This entry identifies which of 11 crystals of space group P4mm has a density of 7.020 g/cm³, within 0.200 g/cm³. It calculates the density for one candidate at a time with PBE in VASP. Each candidate comes with a known mean atomic mass, given below.

\begin{tabular}{lr}
\hline
candidate & mean atomic mass (u) \\
\hline
Co3PtSi4 & 60.5 \\
La2Pd3IrSi4 & 90.2 \\
Ba2HfTiO6 & 59.7 \\
Gd2AlCo2As & 89.0 \\
La3Ti3Al2C2 & 63.8 \\
ZrRu2MoN2 & 69.6 \\
ScZrCu2Si4 & 47.0 \\
YSc2GaN4 & 38.1 \\
LaCeTa2S2 & 117.5 \\
LaCeTa2SeS & 125.3 \\
MnFeNi9Pd & 62.1 \\
\hline
\end{tabular}

Earlier results for crystals of space group P4mm show that those with a higher mean atomic mass mostly have a higher density. This guides the choice of candidates. Starting with La2Pd3IrSi4, the search obtains 8.129 g/cm³. The result exceeds the target. The search moves to a lower mean atomic mass and takes ZrRu2MoN2 (69.6 u), which gives 8.931 g/cm³. ZrRu2MoN2 moves the result away from the target, which shows that the mean atomic mass alone does not decide the outcome. Since the value lies above the target, the search picks YSc2GaN4, whose mean atomic mass of 38.1 u is lower. It gives 5.168 g/cm³. A linear estimate from the last two results places the target near a mean atomic mass of 53.6 u. The closest candidate left is Ba2HfTiO6, at 59.7 u, which yields 7.010 g/cm³. The crystal therefore fits the target, which ends the search.